The question here is which of 14 crystals of three elements has a minimum direct gap of 1.324 eV, within 0.100 eV. The minimum direct gap is calculated for one candidate at a time with HSE06+D3(BJ) in VASP 6.6.1. The crystal structures had been relaxed beforehand with PBE.

Each candidate's mean atomic mass is known in advance, as the following table shows.

| candidate | structure | mean atomic mass (u) |
|---|---|---|
| ZnGeN2 | Pna2_1 | 41.51 |
| Mg3Zn3P4 | P-43m | 39.30 |
| CaZn2N2 | P-3m1 | 39.77 |
| GaInAs2 | P3m1 | 83.60 |
| CuSbSe2 | Pnma | 85.81 |
| Al5As2P3 | I-4m2 | 37.77 |
| Al2AsP | R3m | 39.96 |
| BaMg2Sb2 | P-3m1 | 85.89 |
| CdCuF3 | P2/m | 46.59 |
| Al2SbAs | R3m | 62.66 |
| Zn2CdSe3 | P3m1 | 80.01 |
| Al4AsP3 | R3m | 34.47 |
| LiInTe2 | I4/mcm | 94.24 |
| Ga2InAs3 | P6_3mc | 79.84 |

Earlier results for crystals of three elements show that those with a higher mean atomic mass mostly have a smaller minimum direct gap. This guides the choice among the candidates. First, BaMg2Sb2 is calculated, giving a minimum direct gap of 2.103 eV. To bring the value down, the next candidate is LiInTe2, whose mean atomic mass is higher at 94.24 u. The result is 1.325 eV. With this result inside the tolerance, the search among crystals ends after two runs.